## Finding the biaxial strain in the (001) plane that gives Ge3SnTe4 (Cm) a chosen volume per atom

I tried to determine the biaxial strain in the (001) plane at which Ge3SnTe4 (Cm) reaches a volume per atom of 28.79 Å³, allowing a deviation of 0.02 Å³. All runs were done with r2SCAN in VASP. My calculations are limited to the settings -1.5, -1, -0.5 and 0 %.

I started at -0.5 % and got 29.08 Å³.
Because stretching a crystal usually gives it more volume, and my value was too high, I tried -1 % next and obtained 28.90 Å³.
A linear estimate from the last two runs put the target at about -1.31 %. I could not use that value exactly, so I ran -1.5 % instead and obtained 28.80 Å³.
That is close enough to the target of 28.79 Å³, and the search ended after three runs.